# Mean nearest-neighbour distance across crystals that contain antimony

Which of 10 crystals that contain antimony gives a mean nearest-neighbour distance of 2.74 Å? We accept results within 0.02 Å. Calculations use PET-OMat-S in UPET, one candidate at a time. For all candidates, the mean atomic mass is known in advance:

| candidate | structure | mean atomic mass (u) |
|---|---|---|
| Al4Sb2AsN | R3m | 55.05 |
| BiSbTe2Se | Cm | 132.98 |
| Au3Sb | Pmmn | 178.17 |
| Al3In3SbAs2P3 | Pm | 65.83 |
| Al2AgSn2Sb | P-6m2 | 86.84 |
| NaSc3HgSb2As2 | Cmm2 | 83.53 |
| InAlSb2 | P3m1 | 96.33 |
| MnPd2Sb | Heusler | 97.38 |
| LiAgSnSb2 | P-4m2 | 95.41 |
| Ga3In3Sb2As4 | P3m1 | 91.40 |

Among crystals that contain antimony, a higher mean atomic mass mostly goes with a larger mean nearest-neighbour distance. This comes from earlier results. It helps us pick the next candidate. The search begins with BiSbTe2Se, which gives 2.98 Å. The result is above the target. The next candidate should have a lower mean atomic mass. We take LiAgSnSb2, whose mean atomic mass is 95.41 u, and get 2.84 Å. Drawing a straight line through the last two results gives a mean atomic mass of about 68.57 u. We pick Al3In3SbAs2P3, whose mean atomic mass of 65.83 u is closest. It gives 2.50 Å. A straight line through the last two results puts the target at a mean atomic mass of about 86.71 u. Of the remaining candidates, Al2AgSn2Sb comes nearest (86.84 u). It gives 2.92 Å. A linear estimate from the last two points suggests a mean atomic mass near 77.84 u. The closest remaining crystal is NaSc3HgSb2As2, at 83.53 u. The result is 2.75 Å. This crystal meets the target of 2.74 Å within the tolerance. We stop here, after five runs.